### Searching crystals of three elements for a given density

Among 12 crystals of three elements, one is sought whose density is 3.31 g/cm³, within 0.30 g/cm³. Each candidate is calculated in turn, using r2SCAN in the unnamed plane-wave code. The table lists each candidate with its mean atomic mass, which is already known.

```
candidate          mean atomic mass (u)
MgZnTe2 (P4/mmm)                   86.2
Sc2Si2O7 (P2_1/m)                  23.5
TaNbPd2 (Pmma)                    121.7
CaPd2Si2 (I4/mmm)                  61.8
WMoGe (R3m)                       117.5
SrCu2O3 (Cmmm)                     43.8
ZrTiAg (P4/nmm)                    82.3
Ge3SnC4 (R-3m)                     48.1
TaWC (P3m1)                       125.6
TiNb2N3 (P-6m2)                    45.9
Ga3InO6 (R32)                      42.0
HfZnBi (P4/mmm)                   151.0
```

For crystals of three elements, a higher mean atomic mass mostly goes with a higher density. The search uses this as a guide. First, WMoGe is calculated. The result is 12.29 g/cm³. The result is too high. The next candidate is Sc2Si2O7, with a lower mean atomic mass of 23.5 u. It gives 3.48 g/cm³. Sc2Si2O7 gives 3.48 g/cm³, which meets the target.